A crystal with the wanted bulk modulus among crystals with the rock-salt structure that contain oxygen

The task is to find, among 8 crystals with the rock-salt structure that contain oxygen, one whose bulk modulus is 164 GPa, within 3 GPa. I calculate candidates one by one with optPBE-vdW in VASP 6.6.1. Earlier calculations give the mean nearest-neighbour distance for each candidate, listed below.

| candidate | mean nearest-neighbour distance (Å) |
|---|---|
| CO | 2.006 |
| PbO | 2.639 |
| BaO | 2.788 |
| SrO | 2.603 |
| CdO | 2.395 |
| BeO | 1.830 |
| MgO | 2.122 |
| CaO | 2.419 |

I let earlier results for crystals with the rock-salt structure that contain oxygen guide the choice. In those, the bulk modulus is mostly lower where the mean nearest-neighbour distance is larger.

CdO goes first, at 126 GPa. The result falls short, so a crystal with a smaller mean nearest-neighbour distance comes next. For MgO (2.122 Å) I get 155 GPa. A straight line through the last two results puts the target at a mean nearest-neighbour distance of about 2.037 Å. Of the crystals left, CO comes nearest (2.006 Å), and it gives 163 GPa. This lies within the tolerance, so the search ends with this crystal after three runs.